Which of the crystals that contain iodine has the density we want

Our task is to find, among 10 crystals that contain iodine, a crystal with a density of 2.906 g/cm³, within 0.200 g/cm³. Each candidate gets its own AM05 calculation in Quantum ESPRESSO. The table gives the mean atomic mass of each candidate, which we know from the start:

| candidate | structure | mean atomic mass (u) |
|---|---|---|
| CaMgAsI | Pmm2 | 66.55 |
| Ca2BiI | P3m1 | 104.01 |
| Ag2IBr | P4/mmm | 105.64 |
| Ba2PI | R-3m | 108.13 |
| Ca2SbI | P3m1 | 82.20 |
| Ca2PI | P3m1 | 59.51 |
| CsI | CsCl type | 129.91 |
| AgI | rock salt | 117.39 |
| CsGeI3 | cubic perovskite | 117.25 |
| Ca2AsI | P3m1 | 70.49 |

For crystals that contain iodine, earlier results tell us something useful: when the mean atomic mass is higher, the density is mostly higher too. So we let the mean atomic mass steer the search. We start with Ca2SbI, and its density comes out at 3.572 g/cm³. Too high. We move to a lower mean atomic mass and take CaMgAsI, whose mean atomic mass is 66.55 u. It gives 3.033 g/cm³. That is the one we want, so we stop the search after two runs.